# Adjusting the strain along [110] under uniaxial stress to bring RuSi (P2_13) to a target volume per atom

Aim: find the strain along [110] under uniaxial stress at which RuSi (P2_13) has a volume per atom of 13.061 Å³ (tolerance 0.008 Å³). Method: r2SCAN, run in the unnamed code. Possible settings for the runs: 0, +0.8, +1.6 and +2.4 % only.

At 0 % the result is 13.017 Å³.

The result is too low, and stretching a crystal usually gives it more volume. Moved to +1.6 % accordingly, which gives 13.116 Å³.

A straight line through the last two runs reaches the target at about +0.71 %. Nearest available setting is +0.8 %, which gives 13.064 Å³.

This is close enough to 13.061 Å³, so the search ends here, after three runs.